Which crystal fits? A target maximum atomic spin moment among films with (110) faces

The task is to find a crystal among 8 films with (110) faces whose maximum atomic spin moment is 2.79 μB. A deviation of 0.03 μB is allowed. We calculate one candidate after another with LDA (VWN) in FLEUR. The structures used here come from an earlier relaxation with PBE. For each candidate, the density of states near the Fermi level is already known from previous calculations. The table collects them.

<table>
<tr><th>candidate</th><th>crystal structure</th><th>film</th><th>DOS within 0.2 eV of the Fermi level (states/eV per atom)</th></tr>
<tr><td>FeRu(110)</td><td>CsCl type</td><td>10.5 Å</td><td>1.503</td></tr>
<tr><td>Fe2NiRu(110)</td><td>P4/mmm</td><td>8.4 Å</td><td>1.617</td></tr>
<tr><td>MnBiSb3(110)</td><td>–</td><td>8 Å, Bi at the surface</td><td>0.660</td></tr>
<tr><td>MnSb4(110)</td><td>–</td><td>8 Å, Sb at the surface</td><td>0.595</td></tr>
<tr><td>NiPt(110)</td><td>P4/mmm</td><td>3.8 Å</td><td>1.784</td></tr>
<tr><td>FeCo(110)</td><td>CsCl type</td><td>12.1 Å</td><td>0.748</td></tr>
<tr><td>MnFeNi2(110)</td><td>Pmmm</td><td>8.3 Å</td><td>0.882</td></tr>
<tr><td>MnAlAu2(110)</td><td>Heusler</td><td>9.0 Å</td><td>0.496</td></tr>
</table>

We know something about films with (110) faces from earlier results. When their density of states near the Fermi level rises, their maximum atomic spin moment mostly falls. So a candidate with a higher density of states near the Fermi level likely has a smaller maximum atomic spin moment.

1. MnFeNi2(110) is calculated first. Its maximum atomic spin moment is 3.56 μB.
2. Too high. We move to a higher density of states near the Fermi level and choose FeRu(110) (1.503 states/eV per atom). The result is 2.76 μB.

The result is close enough to the target. This crystal is the answer.